The ionisation energy of 15 single layers is calculated one candidate at a time, with PBEsol in PySCF, until one comes within 0.100 eV of 7.348 eV. The crystal structures were relaxed beforehand with PBE, a different method from the one used for these values. The candidates and their band gaps, taken from earlier calculations, are as follows.

| candidate | band gap (eV) |
|---|---|
| As | 0.9 |
| In4Te2SeS | 1.2 |
| WTe2 | 1.0 |
| InTe | 1.3 |
| Pb3BrCl5 | 2.9 |
| GeSnCl4 | 2.3 |
| Ga2In2Te2SeS | 1.1 |
| GaTe | 1.3 |
| Si4SeS7 | 3.0 |
| HfSnS4 | 0.3 |
| MoSe2 | 1.5 |
| ZnCdBr4 | 3.3 |
| SiSeS | 2.8 |
| Sc2BiSbTe4Se2 | 0.6 |
| AlB3N4 | 4.4 |

The choice was guided by a trend found in earlier results for single layers: where the band gap is larger, the ionisation energy is mostly higher as well.

Starting with In4Te2SeS, the calculated value is 5.639 eV. Since the result is too low, ZnCdBr4 is chosen next for its larger band gap of 3.3 eV. Its calculated value is 7.265 eV. Its value lies within the tolerance, and it is thus the crystal sought.